For LaNbO4 (I4_1/a), the in-plane stress is to be brought to 3.624 GPa, within 0.700 GPa, by choosing the biaxial strain in the (001) plane. Calculations with PBEsol in Quantum ESPRESSO at different settings settle the question. Calculations are available only at -3, -1.5, +1.5 and +3 %, so the answer has to be chosen from among these settings.

The search opens with a run at -1.5 %, which gives -3.964 GPa. The result up to now is too low. It is known that more stretching needs more tensile stress, so the setting should be changed in that sense, and we therefore try +3 %, obtaining 6.534 GPa. Drawing a straight line through the last two results, we expect the target near +1.8 %. We therefore run at +1.5 %, the closest available setting, and obtain 3.550 GPa. This is within the tolerance, so the search ends here after three runs.